Aim: find the pressure at which ZrNi (Cmcm) has a lattice parameter a of 3.251 Å, within 0.006 Å. The runs use PET-OMat-S in UPET 0.3.1. The set-up allows 0, 5, 10 and 15 GPa only, so any answer has to come from one of these.

Starting at 0 GPa, the result is 3.298 Å. Because pressure usually shortens the lattice parameters, and the current value is too high, 10 GPa is the setting to try next. It gives 3.217 Å. A straight line through the last two runs reaches the target at about 5.8 GPa. The nearest setting available is 5 GPa, which gives 3.255 Å. That is within the tolerance of the target, so the search stops here after three runs.